**Finding the shear strain between [110] and [001] at which BaLiF3 (cubic perovskite) attains a chosen minimum optical phonon frequency**

At what shear strain between [110] and [001] does BaLiF3 (cubic perovskite) reach a minimum optical phonon frequency of 116.8 cm⁻¹, within 0.9 cm⁻¹? I addressed this with a series of PBEsol calculations in VASP. Calculations can be carried out only at the following settings: 0, +1.5, +3 and +4.5 %.

The first run, at 0 %, gave 128.6 cm⁻¹. Starting from an extreme setting gave a value that was too high. With every remaining setting on one side, +1.5 % was tried next, and the result was 122.8 cm⁻¹. A linear estimate from the last two runs places the target near +3.1 %. I therefore ran at +3 %, the closest setting available, and obtained 116.8 cm⁻¹. This is close enough to 116.8 cm⁻¹ to fall within the tolerance, so no further runs were needed.